We ask which of 11 crystals that contain magnesium has a minimum direct gap of 2.445 eV, within 0.100 eV, and calculate the minimum direct gap one candidate at a time with PW91 in SIESTA 5.4.2. The crystal structures stem from an earlier PBE relaxation. The known mean atomic mass of all candidates appears in the table below.

\begin{tabular}{lr}
\hline
candidate & mean atomic mass (u) \\
\hline
MgSc6HfO12 (C2) & 33.23 \\
MgSc2Si2O8 (P-3c1) & 22.95 \\
MgZn2O3 (Imm2) & 33.84 \\
MgZnSn2O6 (Cm) & 42.31 \\
MgSc2Se4 (spinel) & 61.44 \\
Mg2SiSnN4 (I-4) & 31.43 \\
Mg5ZnO6 (C2/m) & 23.57 \\
MgIn2Se4 (spinel) & 81.40 \\
MgZn2SeS2 (P3m1) & 49.69 \\
Y2MgSe4 (spinel) & 74.00 \\
MgZnO2 (Cm) & 30.42 \\
\hline
\end{tabular}

The choice follows a trend in earlier results for crystals that contain magnesium: a higher mean atomic mass usually comes with a smaller minimum direct gap. Our first calculation, on MgSc2Si2O8, returns 4.868 eV. The result exceeds the target. We therefore pick MgZn2SeS2, whose mean atomic mass is higher at 49.69 u, and obtain 1.823 eV. A linear estimate from the last two results suggests a mean atomic mass of about 44.23 u. Among those left, MgZnSn2O6 is nearest, at 42.31 u. Its result is 1.673 eV. With MgZnSn2O6, the value moves away from the target despite the rule of thumb. The mean atomic mass is thus not the only factor, and we go on. Since the value lies below the target, we choose a lower mean atomic mass and calculate Mg2SiSnN4 (31.43 u), which gives 2.467 eV. This crystal is the one the search looks for, so it ends here.